## Finding the biaxial strain in the (001) plane that gives TiRu2W (P4/mmm) the wanted Fermi velocity

In this exercise, the biaxial strain in the (001) plane is varied until the Fermi velocity of TiRu2W (P4/mmm) lies within 0.100 ×10⁵ m/s of 3.821 ×10⁵ m/s. The Fermi velocity is calculated with PBEsol in VASP 6.6.1. You may choose from -3, -1.5, 0, +1.5 and +3 %, and no other settings are possible.

The search begins at +3 %, which gives 3.467 ×10⁵ m/s. Since the starting setting was an extreme one and its result came out too low, the search can only move in one direction. Trying 0 % gives 4.434 ×10⁵ m/s. Next, a linear estimate from the last two runs gives about +1.9 %, so the run is made at +1.5 %. It gives 4.076 ×10⁵ m/s. In the end, neither +1.5 % nor +3 % gives a result within the tolerance, although 3.821 ×10⁵ m/s lies between their results and the two settings are neighbours. The closer one is +1.5 %, at 4.076 ×10⁵ m/s. A straight line through both results hits the target near +2.1 %.